# Identification of a crystal with a given volume per atom among crystals that contain lithium

The aim is to identify, among 11 crystals that contain lithium, a crystal with a volume per atom within 0.4 Å³ of 21.2 Å³. The volume per atom is obtained with PBE in VASP for a single candidate at a time. Known in advance for all candidates is the mean atomic mass, as listed here:

<table>
<tr><th>candidate</th><th>mean atomic mass (u)</th></tr>
<tr><td>LiAlH3 (P4/mbm)</td><td>7</td></tr>
<tr><td>LiSc (CsCl type)</td><td>26</td></tr>
<tr><td>Li6NbBe2 (Fm-3m)</td><td>17</td></tr>
<tr><td>LiSn2 (Pbam)</td><td>81</td></tr>
<tr><td>LiPb (CsCl type)</td><td>107</td></tr>
<tr><td>Li3Pt3Sb2 (R-3m)</td><td>106</td></tr>
<tr><td>LiAuS2 (I4/mcm)</td><td>67</td></tr>
<tr><td>Li5GeF (P4/mmm)</td><td>18</td></tr>
<tr><td>Li3Ga5 (P1)</td><td>46</td></tr>
<tr><td>Li4TmGe (I4/mmm)</td><td>45</td></tr>
<tr><td>LiP4Te3 (Pm-3m)</td><td>64</td></tr>
</table>

The selection is guided by a trend found earlier for crystals that contain lithium: those with a higher mean atomic mass tend to have a larger volume per atom.

The first calculation concerns Li4TmGe, and the result is 26.5 Å³. This is too high, so a crystal with a lower mean atomic mass is taken next: Li6NbBe2, whose mean atomic mass is 17 u. It gives 15.7 Å³. The last two results, joined by a straight line, suggest a mean atomic mass of about 31 u. Among the candidates not yet calculated, LiSc (26 u) is closest. It gives 21.2 Å³. The search thus ends with this crystal, whose value matches the target of 21.2 Å³ within the tolerance.